A crystal with a defect formation energy of 12.47 eV, within a tolerance of 0.50 eV, is sought among 14 aluminium vacancies. Calculations are performed one crystal at a time, with PBEsol in VASP. The table below lists the outward shift of the neighbours of the candidates, as determined in earlier calculations.

```
candidate   crystal structure                                                      defect  mean outward shift of neighbours (Å)
AlPt3                  P4/mbm                                Al vacancy, cell of 31 atoms                                 -0.03
Al7Cu                    C2/m                  Al vacancy (site 3 of 4), cell of 23 atoms                                 -0.05
AlP                      Pa-3                                Al vacancy, cell of 31 atoms                                  0.04
Ti4AlCdC2               P-6m2                                Al vacancy, cell of 31 atoms                                  0.00
BaAl9Fe2               P6/mmm                  Al vacancy (2-fold site), cell of 23 atoms                                 -0.10
AlGa2InAs4                 Pm                                Al vacancy, cell of 31 atoms                                 -0.29
Al8CdCu3                 Cmmm  Al vacancy (next to 6 Al, 1 Cd and 3 Cu), cell of 23 atoms                                 -0.23
AlGa3O6                    R3                                Al vacancy, cell of 39 atoms                                  0.18
Al5SbAs3P                  Cm   Al vacancy (next to 1 As, 2 P and 1 Sb), cell of 29 atoms                                 -0.30
Al4Cu                    Immm        Al vacancy (next to 8 Al and 4 Cu), cell of 34 atoms                                 -0.07
Al5Ag2                   R-3m                  Al vacancy (site 2 of 3), cell of 27 atoms                                 -0.03
Y2ScAlO6                  R-3                                Al vacancy, cell of 39 atoms                                  0.16
TaAlO4                   C2/m                                Al vacancy, cell of 35 atoms                                  0.14
AlGaRu2                P4/mmm                                Al vacancy, cell of 31 atoms                                 -0.05
```

The choice of candidates is guided by earlier results for aluminium vacancies, in which a larger outward shift of the neighbours mostly goes with a higher defect formation energy.

The search begins with the Al vacancy in Al5SbAs3P, giving 3.52 eV. As the last result is too low, the Al vacancy in AlPt3, with a larger outward shift of the neighbours (-0.03 Å), was calculated next and gave 1.08 eV. The result for the Al vacancy in AlPt3 moved away from the target, contrary to the rule of thumb, so the outward shift of the neighbours is evidently not the only factor. The search continues. Being below the target, the result points to a larger outward shift of the neighbours. For the Al vacancy in AlGa3O6 (outward shift of the neighbours 0.18 Å), the calculation gave 12.34 eV. This crystal reproduces 12.47 eV within the tolerance and is therefore the one that was looked for.